## Selecting from crystals of space group Cm that contain selenium by formation energy

Task: find which of 14 crystals of space group Cm that contain selenium had a formation energy of -0.6792 eV/atom, within 0.0200 eV/atom. The formation energy was calculated with r2SCAN in the unnamed plane-wave code, one candidate at a time. Candidates, with their mean atomic mass already known:

| candidate | mean atomic mass (u) |
|---|---|
| ZnAg2SnSe3S | 84 |
| ZnCd3HgSe5 | 100 |
| Hg2SeS | 128 |
| MgZn2Te2Se | 82 |
| CaMg3Se4 | 54 |
| Zn2SeS | 60 |
| Ga4Te2SeS3 | 71 |
| ZnCu2SnSe3S | 73 |
| K2Na2H4SeS3 | 25 |
| Cu2HgSiTeSeS2 | 78 |
| Zn2PbTe2Se | 112 |
| CdCu2SnSe3S | 78 |
| ZnAu2SnSe3S | 106 |
| Cd3HgTe2SeS | 113 |

Guide for the choice: in earlier results for crystals of space group Cm that contain selenium, those with a higher mean atomic mass mostly also had a higher formation energy.

Run 1 was on ZnAu2SnSe3S. The formation energy came to -0.2954 eV/atom.

Result too high. Moved to a lower mean atomic mass with ZnCu2SnSe3S (73 u): -0.4979 eV/atom.

Linear estimate from the last two results: target at a mean atomic mass of about 43 u. Closest remaining candidate was CaMg3Se4 (54 u). Result: -1.5819 eV/atom.

Fitting a straight line to the last two results pointed to a mean atomic mass of about 70 u. Next was Ga4Te2SeS3, with 71 u, the nearest available. Result: -0.6905 eV/atom.

That matched the target of -0.6792 eV/atom within the tolerance, and the search among crystals stopped here.